## Screening crystals that contain zinc by mean nearest-neighbour distance

This exercise looks for a mean nearest-neighbour distance of 2.490 Å, within 0.020 Å, among 10 crystals that contain zinc. Candidates are run one after the other with HSE06 in VASP 6.6.1. For guidance we use the mean atomic mass, which is known for all candidates:

| candidate | structure | mean atomic mass (u) |
|---|---|---|
| Zn2AlCuTe4 | Aem2 | 91 |
| ZnCu2GeSe2S2 | C2 | 61 |
| ZnAgSbO4 | I-4 | 51 |
| ZnTe | rock salt | 96 |
| Zn3Be2Se4S | R3m | 56 |
| Ta2ZnO6 | P4_2/mnm | 58 |
| SrZnAsF | P4/nmm | 62 |
| ZnSiN2 | R-3m | 30 |
| Zn2AlAgSe4 | I-42m | 73 |
| MgZn2O3 | P-3m1 | 34 |

Among crystals that contain zinc, a higher mean atomic mass has mostly gone with a larger mean nearest-neighbour distance in earlier results. The search uses this to choose candidates. Starting with ZnTe, we get 2.868 Å. The result exceeds the target. We pick a crystal with a lower mean atomic mass, Zn2AlAgSe4 at 73 u, and obtain 2.446 Å. We need a higher value and therefore a higher mean atomic mass. The next candidate, Zn2AlCuTe4 (91 u), yields 2.603 Å. This search ends after three runs with no match for the target of 2.490 Å. By the search rule, the mean atomic mass of the wanted crystal should lie between 73 u and 91 u. No candidate left on the list has a mean atomic mass there. The best result so far was that of Zn2AlAgSe4, at 2.446 Å.